# Searching films that contain iron for a given surface energy

Which of 10 films that contain iron has a surface energy of 2.25 J/m², within 0.08 J/m²? The surface energy is calculated with PBEsol in GPAW 26.7.0, one candidate at a time.

The mean nearest-neighbour distance of each candidate is known from earlier calculations and is listed below.

| candidate | crystal structure | film | mean nearest-neighbour distance (Å) |
|---|---|---|---|
| Fe3Co2Ni(100) | Cmmm | 5.7 Å | 2.406 |
| CrFeTe2(10-10) | P-3m1 | 13.9 Å | 2.576 |
| AlFeCo2(110) | Heusler | 4.0 Å | 2.357 |
| FeB4(010) | Pnnm | 10.5 Å | 1.742 |
| FePt(110) | P4/mmm | 5.7 Å | 2.634 |
| FeCo(001) | Imma | 4.0 Å | 2.350 |
| Fe3Pt(111) | Cu3Au type | 4.2 Å | 2.572 |
| MnFeGe2(100) | P2_1 | 13.9 Å | 2.381 |
| TiFe2Sn(110) | Heusler | 6.3 Å | 2.529 |
| FeCoB(010) | Ima2 | 10.0 Å | 2.039 |

For films that contain iron, earlier results suggest that a larger mean nearest-neighbour distance usually comes with a lower surface energy, so the choice follows that trend. The calculation for Fe3Co2Ni(100), the first candidate, gives a surface energy of 2.64 J/m². Since the value exceeds the target, we turn to a crystal with a larger mean nearest-neighbour distance, Fe3Pt(111) (2.572 Å). Its result is 2.24 J/m². This matches the target of 2.25 J/m² within the tolerance. The crystal sought has been found.